To find out which strain along [0001] under uniaxial stress brought the volume per atom of Ge3Sn (P6_3mc) to 24.26 Å³ (within 0.05 Å³), I did a series of calculations in CP2K with LDA. Only the settings -3, -1.5, 0, +1.5 and +3 % were available for runs, so I could not check anything in between.

I started at -3 %, which gave 24.05 Å³. With the result too low, I used the fact that stretching a crystal usually gives it more volume to pick the side of the next step. -1.5 % gave 24.29 Å³. With that run inside the tolerance, the search was complete after two runs. For exactly 24.26 Å³, interpolating between the runs gave a setting of about -1.69 %.